One candidate at a time, PBEsol calculations in VASP give the elastic constant C11 of 8 crystals of space group R3m that contain oxygen, until one reaches 148 GPa within 7 GPa. Earlier calculations provide the formation energies below for the candidates.

| candidate | formation energy (eV/atom) |
|---|---|
| RbBrO3 | -0.77 |
| GaAsO3 | -1.54 |
| ScInO3 | -2.58 |
| Ga2Cd3O6 | -1.34 |
| CsBrO3 | -0.79 |
| ScInCdO4 | -2.14 |
| KBrO3 | -0.76 |
| LiBrO3 | -0.67 |

In crystals of space group R3m that contain oxygen, earlier results link a higher formation energy mostly to a lower elastic constant C11. This trend guides which candidate comes next.

First, ScInO3 is calculated: 266 GPa.

The result is too high. Next is Ga2Cd3O6, whose formation energy is higher (-1.34 eV/atom), giving 144 GPa.

With the target of 148 GPa met within tolerance, this crystal ends the search. In total, two runs were made.